**Electron affinity among films that contain arsenic**

Which of 15 films that contain arsenic has an electron affinity of 3.67 eV, within 0.04 eV? The electron affinity is calculated with r2SCAN in VASP 6.6.1, one candidate at a time. The crystal structures were relaxed beforehand with PBE. For each candidate, the band gap from earlier calculations is given in the table.

| candidate | crystal structure | film | band gap (eV) |
|---|---|---|---|
| In2SbAs(11-20) | P3m1 | 9.0 Å | 1.2 |
| B2AsN(010) | C2/m | 6.6 Å | 0.3 |
| AlGaSbAs(11-20) | R3m | 10.6 Å | 0.8 |
| Al6Ga4Sb5As5(100) | – | 8 Å, Sb at the surface | 0.8 |
| Ga2AsN(11-20) | P3m1 | 7.3 Å | 0.8 |
| InAs(110) | zinc blende | 10.9 Å | 0.9 |
| BaCd2As2(10-11) | P-3m1 | 10.6 Å | 1.0 |
| AlIn2AsP2(100) | Imm2 | 4.2 Å | 2.2 |
| Ga5As4P(11-20) | R3m | 4.0 Å | 1.9 |
| AlIn4As3P2(11-20) | R3m | 8.5 Å | 1.4 |
| Ga5Sb2As2P(100) | Imm2 | 4.2 Å | 1.6 |
| Al3GaAs3P(11-20) | R3m | 10.0 Å | 1.2 |
| GaAs(110) | – | 10 Å, As at the surface | 1.1 |
| Al2Ga2InAs5(010) | Cm | 8.2 Å | 1.5 |
| AlGa2As3(11-20) | P3m1 | 4.1 Å | 2.0 |

The choice is guided by earlier results for films that contain arsenic, in which a larger band gap mostly coincides with a smaller electron affinity.

A first calculation for AlGaSbAs(11-20) gives 4.28 eV. This is too high, so a crystal with a larger band gap is next: AlIn4As3P2(11-20), with a band gap of 1.4 eV. It gives 3.93 eV. Joining the last two results by a straight line gives about 1.8 eV as the band gap for the target. Ga5As4P(11-20), with 1.9 eV, is nearest among those left and gives 3.66 eV. The crystal matches the target value 3.67 eV within the tolerance, which ends the search.